We have 13 crystals that contain magnesium and want the one whose volume per atom is 25.72 Å³, give or take 0.70 Å³. Each candidate is calculated separately with AM05 in Quantum ESPRESSO. For each candidate the mean atomic mass is already available:

| candidate | mean atomic mass (u) |
|---|---|
| MgO (zinc blende) | 20.15 |
| MgO (rock salt) | 20.15 |
| LiMgOs2O6 (R32) | 50.77 |
| MgZn2BeTe4 (P3m1) | 84.31 |
| MgTe (rock salt) | 75.95 |
| Y2MgO4 (I4/mmm) | 38.02 |
| MgZnS2 (P3m1) | 38.45 |
| MgMoPb2O6 (I4/m) | 63.06 |
| MgHgS2 (P3m1) | 72.25 |
| Mg3ZnO4 (Pmmm) | 25.29 |
| MgCd3O4 (P3m1) | 53.19 |
| MgSe (rock salt) | 51.64 |
| MgS (rock salt) | 28.18 |

Among crystals that contain magnesium, a higher mean atomic mass has mostly gone together with a larger volume per atom in earlier results, and we can use that to pick candidates. Starting with MgO (zinc blende), the result is 12.08 Å³. To bring the value up, the next candidate needs a higher mean atomic mass. That is MgMoPb2O6, with 63.06 u, which gives 12.54 Å³. That is too low, so the next candidate should have a higher mean atomic mass: MgZn2BeTe4, with 84.31 u. It gives 27.99 Å³. The linear estimate through the last two runs is a mean atomic mass near 81.19 u. The best match left is MgTe, with 75.95 u, giving 25.91 Å³. So this crystal is the one, found after four runs.